### Finding the right entropy at 298 K among crystals that contain copper

We looked among 16 crystals that contain copper for one whose entropy at 298 K came to 45 J/(K·mol of atoms), within 1 J/(K·mol of atoms), calculating one candidate after another with PET-OMAD-S in UPET. The known mean atomic mass of the candidates is shown in the following table.

```json
[
  {"candidate": "Cu2HgSiS4", "structure": "I-42m", "mean atomic mass (u)": 60.5},
  {"candidate": "NiCuSn", "structure": "I4/mmm", "mean atomic mass (u)": 80.3},
  {"candidate": "Cu2HgSiSe4", "structure": "I-42m", "mean atomic mass (u)": 84.0},
  {"candidate": "CuI", "structure": "wurtzite", "mean atomic mass (u)": 95.2},
  {"candidate": "KCu2Se2", "structure": "I4/mmm", "mean atomic mass (u)": 64.8},
  {"candidate": "YInCu2", "structure": "Heusler", "mean atomic mass (u)": 82.7},
  {"candidate": "CuMo3", "structure": "Cu3Au type", "mean atomic mass (u)": 87.8},
  {"candidate": "Cu3AsSe4", "structure": "P-43m", "mean atomic mass (u)": 72.7},
  {"candidate": "AlCu", "structure": "R-3m", "mean atomic mass (u)": 45.3},
  {"candidate": "AlCu3", "structure": "Cu3Au type", "mean atomic mass (u)": 54.4},
  {"candidate": "ZnCu2GeS4", "structure": "I-42m", "mean atomic mass (u)": 49.2},
  {"candidate": "AlIn2Cu3O6", "structure": "C2/m", "mean atomic mass (u)": 45.3},
  {"candidate": "Al2Cu", "structure": "I4/mcm", "mean atomic mass (u)": 39.2},
  {"candidate": "LuCuS2", "structure": "P3m1", "mean atomic mass (u)": 75.7},
  {"candidate": "CuPt3", "structure": "Cu3Au type", "mean atomic mass (u)": 162.2},
  {"candidate": "AlCuTe2", "structure": "I-42d", "mean atomic mass (u)": 86.4}
]
```

Previous calculations on crystals that contain copper had shown a tendency for the entropy at 298 K to be higher when the mean atomic mass was higher. That tendency guided which candidate came next.

The calculation for KCu2Se2, the first candidate, gave 41 J/(K·mol of atoms).

The value was too low, pointing to a higher mean atomic mass. The next candidate, Cu2HgSiSe4 with 84.0 u, gave 39 J/(K·mol of atoms).

The value for Cu2HgSiSe4 ended up further from the target, so the mean atomic mass evidently did not settle everything. The search proceeded. With the result too low, the next pick was CuI, whose mean atomic mass was higher at 95.2 u. It gave 45 J/(K·mol of atoms).

That was close enough to 45 J/(K·mol of atoms), so this crystal was the one the search had been looking for. It took three runs.